**Target density within crystals that contain silver**

The task is to find, among 9 crystals that contain silver, one whose density is 4.332 g/cm³ within 0.200 g/cm³. Calculations use PET-OMAD-S in UPET, one crystal at a time.

The mean atomic mass of each candidate is already known:

```
candidate   structure  mean atomic mass (u)
Y2AgGe2        P4/mbm                    86
AlAg             R-3m                    67
LiIn2AgS4         I-4                    59
LaAg3Si2       P6/mmm                    86
Ag3PS4          I-42m                    60
Ag5Sn             R32                   110
Rb3AgBr4        Pm-3m                    85
Lu4Ag2AuIr       R-3m                   163
La3ZnAg2        P-3m1                   116
```

Guide for crystals that contain silver, from earlier results: a higher mean atomic mass mostly comes with a higher density.

The first candidate is Ag3PS4. Its density comes out at 4.812 g/cm³. Too high, so next is LiIn2AgS4, with its lower mean atomic mass (59 u). It comes out at 4.242 g/cm³. This is the crystal the search was for, and no further candidate is checked.